The volume per atom of Al2GaP3 (Imm2) was to be brought to 23.59 Å³, within 0.10 Å³, by choosing the share of P replaced by As. Each run used PBE in the unnamed plane-wave code. Runs were possible only at 0, 33.3, 66.7 and 100 %.

Run 1 was made at 66.7 % and gave 22.63 Å³. Since the result was too low and the direction was not yet known, a run at 33.3 % was added. It returned 21.74 Å³. The direction was wrong, so the search turned to 100 %, which gave 23.57 Å³. The tolerance was met at this point, and the search for 23.59 Å³ was complete.